We search 17 crystals of three elements for one with a longitudinal speed of sound of 4.32 km/s, within 0.10 km/s. One candidate at a time is calculated with PET-OMat-S in UPET. Before choosing, we collect what is already known. Earlier calculations provide the volume per atom for each candidate:

| candidate | volume per atom (Å³) |
|---|---|
| VPbO4 (Cmmm) | 12.380 |
| LiScS2 (R-3m) | 18.003 |
| Pt4GeS5 (R-3m) | 16.555 |
| ScVSi2 (Pmc2_1) | 15.389 |
| HfTaSi2 (R-3m) | 18.035 |
| TaVN2 (P-6m2) | 9.836 |
| TiAlAg (P6_3/mmc) | 16.764 |
| Mn3Fe3Ge2 (Pmmm) | 11.570 |
| MgZnSe2 (Pca2_1) | 25.269 |
| FeCo2Ni (I4/mmm) | 11.050 |
| Ti2GaMo (P4/mmm) | 15.927 |
| Ti2Al5Co (P4/mmm) | 14.889 |
| CaZrCo10 (P6/mmm) | 13.387 |
| Fe2CoPd (P-6m2) | 12.605 |
| FeNiSi2 (P2_1) | 11.040 |
| Ti6AlNi (Pm-3) | 15.860 |
| Ta6NbC7 (Immm) | 11.253 |

Among crystals of three elements, a larger volume per atom mostly goes with a lower longitudinal speed of sound, as earlier results show. We use this to choose among the candidates.

1. The first candidate is Ti2Al5Co. Its longitudinal speed of sound comes out as 7.25 km/s.
2. The value exceeds the target, so a crystal with a larger volume per atom comes next. For HfTaSi2, with 18.035 Å³, the result is 4.58 km/s.
3. Too high. Following the rule of thumb, we pick MgZnSe2, with a larger volume per atom of 25.269 Å³. The result is 4.33 km/s.

This matches the target of 4.32 km/s within the tolerance, so this crystal is the one we are looking for.